Which of 12 crystals of space group Amm2 reaches a minimum direct gap of 4.528 eV, within 0.090 eV? To answer this, the minimum direct gap is computed with rSCAN in VASP for one candidate at a time. A prior relaxation with PBEsol provided the crystal structures on which these calculations are based. For all candidates the mean atomic mass is known in advance, as the following table shows.

<table>
<tr><th>candidate</th><th>mean atomic mass (u)</th></tr>
<tr><td>ZrTiPb2S6</td><td>74.59</td></tr>
<tr><td>HfTiPb2S6</td><td>83.31</td></tr>
<tr><td>Ba2ZrTiO6</td><td>50.97</td></tr>
<tr><td>CsSnIBr2</td><td>107.67</td></tr>
<tr><td>Ca2ZrTiO6</td><td>31.52</td></tr>
<tr><td>HfTiPb2O6</td><td>73.68</td></tr>
<tr><td>ScNbF8</td><td>28.98</td></tr>
<tr><td>Ba2TiSnO6</td><td>53.72</td></tr>
<tr><td>NbTlF8</td><td>44.93</td></tr>
<tr><td>Sr2HfTiO6</td><td>49.76</td></tr>
<tr><td>CsPbI3</td><td>144.16</td></tr>
<tr><td>TiSnPb2S6</td><td>77.33</td></tr>
</table>

Earlier results for crystals of space group Amm2 indicate that a higher mean atomic mass mostly goes with a smaller minimum direct gap, and the workflow uses this to choose among the candidates.

Beginning with ZrTiPb2S6, the workflow obtains a minimum direct gap of 1.222 eV.

This is too low, so the next candidate should have a lower mean atomic mass. The choice is ScNbF8, whose mean atomic mass is 28.98 u, and it gives 4.563 eV.

The result matches the target of 4.528 eV within the tolerance, so the search stops with this crystal.